**Screening of crystals with the zinc-blende structure for elastic constant C11**

The search seeks, among 11 crystals with the zinc-blende structure, one with an elastic constant C11 of 104 GPa to within 5 GPa, calculating each candidate in turn with vdW-DF-cx in SIESTA. The table lists the volume per atom of each candidate as obtained in earlier calculations.

| candidate | volume per atom (Å³) |
|---|---|
| GeSn | 29.6 |
| GePb | 32.8 |
| SiGe | 21.9 |
| InP | 26.1 |
| SiC | 10.6 |
| SnC | 16.5 |
| GaAs | 23.6 |
| HgSe | 28.6 |
| ZnO | 12.1 |
| InAs | 29.1 |
| TaGe | 24.3 |

Among crystals with the zinc-blende structure, a larger volume per atom has mostly gone with a lower elastic constant C11 in earlier results. The choice of candidates follows this rule.

The first candidate, InAs, gives an elastic constant C11 of 76 GPa.

To raise the result, InP, with a smaller volume per atom of 26.1 Å³, is calculated next: 90 GPa.

From the last two results, a linear estimate gives a volume per atom of about 23.1 Å³. The closest candidate left is GaAs (23.6 Å³), which gives 103 GPa.

This crystal meets the criterion, and the search concludes after three runs.